What biaxial strain in the (11-20) plane brings the density of AlGa3In4N8 (P3m1) to 6.16 g/cm³, within 0.01 g/cm³? This was settled by calculations with MACE-MPA-0, using MACE. Runs can only be carried out at the following settings: -1.5, -1, -0.5 and 0 %.

A first run was made at -1.5 % and gave 6.20 g/cm³. It is known that stretching a crystal usually lowers its density. With the current value too high, the search was therefore moved to -1 %, where 6.16 g/cm³ was found. The tolerance is met by this value, so the search was concluded.